Target for SnPBr (P3m1): a band gap of 1.229 eV, within 0.010 eV. I vary the pressure and calculate each setting with GLLB-SC in GPAW. The structures were relaxed beforehand with r2SCAN+rVV10, not with the method used here. Runs are possible at 0, 0.5, 1 and 2 GPa only, so I have to work with those points.

The first setting I try is 0 GPa. Result: 1.307 eV. The first run already sat at an end of the available settings and gave a value that is too high. Only one direction is left to try. I took 0.5 GPa, which gives 1.283 eV. Taking the last two points as a straight line puts the target at roughly 1.62 GPa, so I go to 2 GPa, the nearest setting. It gives 1.071 eV. A straight line through the last two runs reaches the target at about 0.88 GPa. The nearest available setting is 1 GPa, which gives 1.225 eV. That is inside the tolerance, and I need no further runs.